At which share of Sb replaced by Au does the lattice parameter c of Sb (R-3m) reach 11.501 Å, within 0.020 Å? This is answered by calculations with PET-OMat-S in UPET 0.3.1. We can perform runs at 0, 1.85, 3.12 and 6.25 %, but at no other settings.

Run 1 is made at 1.85 %. It gives 11.377 Å.
The value lies below the target, and a single point does not tell the direction, so we try 6.25 % next and obtain 11.100 Å.
This went the wrong way. A run on the opposite side, at 0 %, gives 11.502 Å.
The result lies close enough to the target of 11.501 Å, and the search stops after three runs.
Interpolation between the calculated points suggests that 11.501 Å is met exactly at about 0.01 %.